The question is which biaxial strain in the (0001) plane brings the volume per atom of MoTe2 (P6_3/mmc) to 26.4 Å³ within 0.1 Å³. It is answered by runs with optB88-vdW in CP2K 2026.2. Results can be obtained at -3, -1.5, 0, +1.5 and +3 % only.

The first run is at +1.5 % and gives 27.5 Å³. So far the value is too high. It is known that stretching a crystal usually gives it more volume. This points to 0 % as the next setting. The result is 27.0 Å³.

A straight line through the last two runs reaches the target near -1.8 %. The nearest available setting is -1.5 %, which gives 26.4 Å³. This lies within the tolerance. The search ends after three runs.

Each run above appears in the table below. The rows follow the order of the runs.

| strain (%) | volume per atom (Å³) |
|---|---|
| 1.5 | 27.5 |
| 0 | 27.0 |
| -1.5 | 26.4 |